# Selection of a crystal with a specified longitudinal speed of sound from crystals of space group Fmm2 that contain selenium

The question addressed was which of 8 crystals of space group Fmm2 that contain selenium attains a longitudinal speed of sound of 3.519 km/s, within 0.040 km/s. The longitudinal speed of sound was calculated successively for single candidates, using r2SCAN with the unnamed code. Values of volume per atom from earlier calculations are collected below for all candidates.

| candidate | volume per atom (Å³) |
|---|---|
| ZnCu2SnSe2S2 | 21.40 |
| ZnCd3Te2Se2 | 30.22 |
| In2Ag2TeSe3 | 29.42 |
| Sc2Ag2TeSe3 | 29.05 |
| TiZnCu2Se2S2 | 20.31 |
| ZnCu2PbSe2S2 | 22.24 |
| Zn3CdTe2Se2 | 27.05 |
| Ga2Ag2TeSe3 | 26.19 |

In earlier results for crystals of space group Fmm2 that contain selenium, candidates with a larger volume per atom mostly showed a lower longitudinal speed of sound. The search is directed accordingly. ZnCu2PbSe2S2 was calculated first, yielding a longitudinal speed of sound of 4.032 km/s. Since the last result was too high, a candidate with a larger volume per atom was taken. For Ga2Ag2TeSe3 (26.19 Å³), 3.670 km/s was obtained. A linear estimate from the last two results placed the target at a volume per atom of about 27.84 Å³. The nearest candidate left was Zn3CdTe2Se2 (27.05 Å³), which gave 3.897 km/s. Against expectation, the value for Zn3CdTe2Se2 lies further from the target. Evidently the volume per atom does not determine the outcome alone. The search was continued. A result above the target was obtained, so ZnCd3Te2Se2 was selected, having a larger volume per atom of 30.22 Å³. The calculation gave 3.546 km/s. This crystal is therefore the one that was sought, and the search is ended.